The task is to find the share of Ge replaced by Si that gives TiCo6Ge6 (P6/mmm) a formation energy of -0.4616 eV/atom, to within 0.0060 eV/atom. The formation energy is calculated with PBEsol in Quantum ESPRESSO. The settings open to calculation are 0, 33.3, 50, 83.3 and 100 %.

Starting at 0 %, we obtain -0.3524 eV/atom.

The opening run sat at one end of the range of settings. Its value is too high. This leaves only the settings on one side. The search continues with 50 %, which yields -0.4814 eV/atom.

The results at 0 % and 50 % bracket the target. A run at 33.3 %, which lies between them, yields -0.4499 eV/atom.

Between the neighbouring settings 33.3 % and 50 %, the result passes the target of -0.4616 eV/atom. Neither setting comes within the tolerance. The closest value belongs to 33.3 % and is -0.4499 eV/atom. An estimate by straight-line interpolation gives about 40 % for the target.

The table below lists all runs described above in the order in which they were made.

```
share replaced (%)  formation energy (eV/atom)
0                                      -0.3524
50                                     -0.4814
33.3                                   -0.4499
```